## Screening films that contain hafnium by their ionisation energy

Here we search 14 films that contain hafnium for one whose ionisation energy comes to 5.677 eV within 0.100 eV. Calculations with PBEsol in Quantum ESPRESSO are run for one candidate at a time.

The following table gives, for each candidate, the band gap found in earlier calculations.

| candidate | crystal structure | film | band gap (eV) |
|---|---|---|---|
| HfNbO4(100) | P-42_1m | 9.6 Å | 0.415 |
| BaHfAg2O4(010) | C2/m | 6.8 Å | 2.171 |
| Hf3Sn2O10(100) | – | 9 Å, Sn at the surface | 0.505 |
| RbHfAgTe3(010) | P2_1/m | 4.2 Å | 1.456 |
| HfSnO4(010) | P2_1/m | 5.2 Å | 1.851 |
| Hf2Ti2SeO7(100) | – | 8 Å, Se at the surface | 2.602 |
| HfMoO5(100) | Pmn2_1 | 9.6 Å | 1.498 |
| Hf3Se2O4(100) | – | 8 Å, Se at the surface | 0.788 |
| BaHfN2(11-20) | R3m | 9.1 Å | 0.434 |
| Hf2AgN3(11-20) | R-3m | 9.8 Å | 1.704 |
| MgHf2O5(010) | Cmcm | 10.3 Å | 3.465 |
| BaLa2HfO6(001) | P2_1/c | 8.7 Å | 2.873 |
| Sc2HfGeO7(010) | Cm | 13.2 Å | 3.928 |
| Sr2HfTiO6(100) | I4/m | 8.4 Å | 3.021 |

Earlier results for films that contain hafnium show that those with a larger band gap mostly have a higher ionisation energy. We used this to guide our choice of candidates. First we calculate Hf3Sn2O10(100), which gives 5.556 eV. The result is below the target. Following the rule of thumb, we turn to a larger band gap and try Hf3Se2O4(100) (0.788 eV), which gives 5.685 eV. This crystal is therefore the one we set out to find, with 5.677 eV as the target, and no further candidates needed checking.